The question here is at which biaxial strain in the (001) plane the in-plane stress of Ti2CdPb (Pmmm) reaches -2.71 GPa, within 0.30 GPa. Calculations with PBE in the unnamed code answer it. Since the calculations can only be done at -1.5, -0.75, +0.75 and +1.5 %, the question really comes down to which of these settings gets closest.

Starting at +1.5 %, the value is 2.42 GPa. The current result is too high, and more stretching needs more tensile stress. Putting those two together, the next setting to try was -0.75 %. It gave -1.30 GPa. The last two points, joined by a straight line, hit the target at about -1.60 %. The nearest setting to that is -1.5 %, which comes out at -2.65 GPa. Since this is within the tolerance, the search is finished, with three runs in total.